The task is to pick out, from 11 films that contain iron, one that has a net spin moment per atom of 2.08 μB within 0.05 μB. We calculate the net spin moment per atom for a single candidate at a time with PBE, run in SIESTA. Before we start, it helps to look at what earlier calculations tell us. The following table gives the mean nearest-neighbour distance for each candidate.

| candidate | crystal structure | film | mean nearest-neighbour distance (Å) |
|---|---|---|---|
| Fe3Ni5Pt2(101) | – | 10 Å, Pt at the surface | 2.47 |
| Mn2Fe5Ni7(001) | – | 9 Å, Mn at the surface | 2.46 |
| FeNi2Pt(101) | – | 8 Å, Pt at the surface | 2.50 |
| Hf2Fe3Co5(110) | – | 10 Å, Hf at the surface | 2.44 |
| Fe2CoNi(110) | P4/mmm | 6.1 Å | 2.41 |
| AlFe(110) | CsCl type | 10.1 Å | 2.48 |
| Fe5Ni7Ru2(001) | – | 9 Å, Ru at the surface | 2.46 |
| AlFeCu6(111) | – | 8 Å, Fe at the surface | 2.57 |
| FeNi2Ru(101) | – | 8 Å, Ru at the surface | 2.51 |
| FeNi(11-20) | WC type | 3.7 Å | 2.41 |
| Fe5Ni7Cu2(001) | – | 9 Å, Cu at the surface | 2.45 |

Earlier work on films that contain iron shows a trend that helps here, since a larger mean nearest-neighbour distance tends to come with a smaller net spin moment per atom. Following this trend, we can pick the next candidate more sensibly.

We begin with FeNi2Ru(101), whose net spin moment per atom comes out as 1.16 μB. To bring the value up toward the target, we pick a crystal with a smaller mean nearest-neighbour distance, namely Hf2Fe3Co5(110) with 2.44 Å. It yields 1.37 μB. The result is too low. Following our rule, we turn to Fe2CoNi(110), which has a smaller mean nearest-neighbour distance of 2.41 Å, and obtain 2.11 μB. Since this result falls within the tolerance, we have found the crystal that matches 2.08 μB, after three runs.